**Tuning the transverse strain of ZrHfN2 (P-6m2) by strain along [1-100] under uniaxial stress**

This memo reports a search for the strain along [1-100] under uniaxial stress at which ZrHfN2 (P-6m2) has a transverse strain of 0.362 %, to within 0.040 %. All runs use PET-OMat-S in UPET 0.3.1. Runs are available only at -1.6, -0.8, +0.8 and +1.6 %.

At +0.8 %, the starting point, the result is −0.183 %. At this stage the value is too low. Given that a crystal that is stretched in one direction usually shrinks across it, −0.8 % is the setting to try. It returns 0.175 %. A straight line through the last two runs reaches the target at about −1.64 %. The nearest available setting is −1.6 %, which gives 0.368 %. This lies within tolerance of the target of 0.362 %, and the search ends after three runs.

Each run discussed so far appears in the following table, listed in the order it was made.

| strain (%) | transverse strain (%) |
|---|---|
| 0.8 | −0.183 |
| −0.8 | 0.175 |
| −1.6 | 0.368 |